For Hf3Ti2N5 (R-3m), we look for the strain along [11-20] under uniaxial stress at which the volume per atom equals 10.976 Å³ within 0.005 Å³. Each run uses PBE in the unnamed plane-wave code. The calculations cover only the settings -1, -0.5, 0, +0.5 and +1 %.

At -1 %, the starting point, the calculation yields 10.894 Å³.

So far the value is too low. Given that stretching a crystal usually gives it more volume, the search turns to -0.5 %, where the calculation yields 10.921 Å³.

A straight line through the two latest runs meets the target near +0.52 %. The closest setting on offer is +0.5 %. It returns 10.976 Å³.

At +0.5 % the result, 10.976 Å³, matches 10.976 Å³ within the tolerance. This ends the search.